### Determination of the strain along [100] under uniaxial stress at which ZnCdSnO4 (Imma) attains a given volume per atom

The question to be answered is at which strain along [100] under uniaxial stress the volume per atom of ZnCdSnO4 (Imma) reaches 13.16 Å³, within 0.01 Å³. It is answered by calculations with MACE-MPA-0 in MACE. It is assumed that runs are possible at -4.5, -3, -1.5 and 0 % and at no other settings.

A starting value of 13.32 Å³ is obtained at 0 %.

The next setting is fixed by the observation that stretching a crystal usually gives it more volume. As the present value is too high, the run is made at -1.5 %. It gives 13.24 Å³.

The linear estimate from the last two runs is about -3.0 %. Since -3 % is the nearest available setting, it is chosen, and it gives 13.16 Å³.

The value of 13.16 Å³ at -3 % is close enough to 13.16 Å³, so no further runs are required.